Calculations with TPSS in VASP are used to find the biaxial strain in the (001) plane at which the density of AlP (zinc blende) equals 2.359 g/cm³ within 0.005 g/cm³. The choice is limited to -1.5, 0, +1.5 and +3 %, since calculations are possible at these settings and at no others.

The search begins at 0 %, with a result of 2.326 g/cm³.

It is known that stretching a crystal usually lowers its density. Because the current value is too low, the next run used -1.5 % and obtained 2.362 g/cm³.

That result is within the tolerance, and the search stops after two runs.